Among 10 point defects in crystals that contain oxygen, we search for one with a change in volume per atom of 2.996 % within 0.200 %, calculating each candidate separately with PET-OMat-S in UPET.

The table below lists the distance to the site's neighbours of every candidate, taken from earlier calculations.

| candidate | crystal structure | defect | mean distance to neighbours (Å) |
|---|---|---|---|
| RhBO3 | R-3c | Pt-doped, cell of 40 atoms | 2.061 |
| BaZr2PbO6 | Pmm2 | 16.7% F | 2.201 |
| ZnO | Imm2 | 6.25% N, −4.5% biaxial strain in the (110) plane | 1.933 |
| MgZn7O8 | Pm | 7.14% Cu | 2.015 |
| LiTaO3 | R3c | Mg-doped, cell of 40 atoms | 2.112 |
| CsSbO3 | cubic perovskite | 25% Sn | 2.182 |
| Ta2O5 | Cmmm | 25% Zr | 2.099 |
| WPb2O5 | C2/m | V-doped, cell of 32 atoms | 1.754 |
| BaSrZr2O6 | Imm2 | 16.7% Cl | 2.669 |
| MgZn4CdO6 | Cm | Mn-doped, cell of 24 atoms | 2.098 |

Among point defects in crystals that contain oxygen, a larger distance to the site's neighbours has mostly come with a larger change in volume per atom in earlier results. The search used this to decide which candidate to try. The first candidate is MgZn7O8 with 7.14% Cu, and its change in volume per atom comes out as -0.215 %. Too low, so a crystal with a larger distance to the site's neighbours is tried: BaZr2PbO6 with 16.7% F, at 2.201 Å, which gives 1.260 %. The result is below the target, so we choose a crystal with a larger distance to the site's neighbours, namely BaSrZr2O6 with 16.7% Cl (2.669 Å). It gives 11.165 %. To reach the target of 2.996 %, the search rule and the values obtained so far call for a distance to the site's neighbours in the range 2.201 Å to 2.669 Å. The untried candidates all lie outside this range, and for this reason no further runs were made. The best result remains that of BaZr2PbO6 with 16.7% F, 1.260 %.